Among 14 crystals of space group Fmm2, we seek one whose band gap equals 1.00 eV within 0.10 eV, evaluating the candidates one after another with rVV10 in the unnamed code.

Values of the volume per atom from earlier calculations are available for all candidates and appear in the table that follows.

```
candidate     volume per atom (Å³)
GaB2N3                        10.7
AlGa2N3                       14.0
Sn4TeS7                       27.8
InB2P3                        19.8
Sn2Te3S                       34.8
InB2Sb3                       26.8
BP                            17.0
InB2As3                       22.2
InB2N3                        11.3
ScB2N3                        10.2
MnCrAl2Cl4O4                  15.7
GaN                           14.4
Ga2InN3                       14.9
AlB2N3                        10.5
```

Since earlier results for crystals of space group Fmm2 show a larger volume per atom mostly accompanying a smaller band gap, the search among them relied on this tendency. We begin with BP, which gives 0.18 eV. The result is below the target, so GaB2N3, with a smaller volume per atom of 10.7 Å³, is calculated next and gives 2.89 eV. A linear estimate from the last two results places the target near a volume per atom of 15.1 Å³, so we take Ga2InN3, the closest remaining candidate at 14.9 Å³, which yields 0.00 eV. From the last two results, a linear estimate suggests a volume per atom of about 13.4 Å³. Among the remaining crystals, AlGa2N3 (14.0 Å³) lies nearest and gives 0.96 eV. This crystal therefore meets the target of 1.00 eV, which completes the search after four runs.